Which biaxial strain in the (11-20) plane gives Ti8C5 (R-3m) the strain normal to the plane we want?

At which biaxial strain in the (11-20) plane does the strain normal to the plane of Ti8C5 (R-3m) reach 0.6 %, within 0.1 %? I answer this with PET-OMat-S calculations in UPET. Keep in mind that the calculations cover just -1, -0.5, +0.5 and +1 %. Values in between were not computed.

I begin with +1 %, which yields -0.5 %. With the value too low, I look at what we know: a crystal that is stretched in a plane usually gets thinner across it. This points me to +0.5 %, and that run gives -0.3 %.

I moved in the right direction but fell short, so the next run is at -0.5 %, further on. It gives 0.3 %. I fit a straight line to the last two runs and read off about -1.00 %. The run at -1 %, the nearest available setting, gives 0.6 %. That is close enough to 0.6 %, and the search ends.

Here are all of these runs in one table, in the order I carried them out.

| strain (%) | normal strain (%) |
|---|---|
| 1 | -0.5 |
| 0.5 | -0.3 |
| -0.5 | 0.3 |
| -1 | 0.6 |